### Selecting among crystals that contain hafnium by longitudinal speed of sound

A longitudinal speed of sound of 4.35 km/s, to within 0.10 km/s, is sought among 11 crystals that contain hafnium. Each candidate in turn is calculated with PET-OMAD-S in UPET 0.3.1.

For every candidate, the mean atomic mass is known in advance:

| candidate | structure | mean atomic mass (u) |
|---|---|---|
| HfWSi2 | P4/mmm | 105 |
| HfTaN2 | P-3m1 | 97 |
| HfWO4 | Pmmm | 71 |
| ZrHf2CN2 | P3m1 | 81 |
| HfTiB2 | R-3m | 62 |
| Hf3TiN4 | P4/mmm | 80 |
| SrHfB4C4 | P4/m | 36 |
| HfGeSnC | P3m1 | 95 |
| HfTi2CN2 | I4/mmm | 52 |
| BaSrHf2O6 | P4/mmm | 68 |
| Hf2SiGe | Pmmm | 114 |

For crystals that contain hafnium, previous results indicate that the mean atomic mass and the longitudinal speed of sound tend to move in opposite directions, a higher mean atomic mass mostly accompanying a lower longitudinal speed of sound. The next candidate is chosen with this in mind. The first calculation, for BaSrHf2O6, yields 6.08 km/s. The value is too high. A crystal with a higher mean atomic mass is taken next, HfWSi2 (105 u), and gives 4.35 km/s. Being within the tolerance, this crystal satisfies the search, and no further candidates are examined.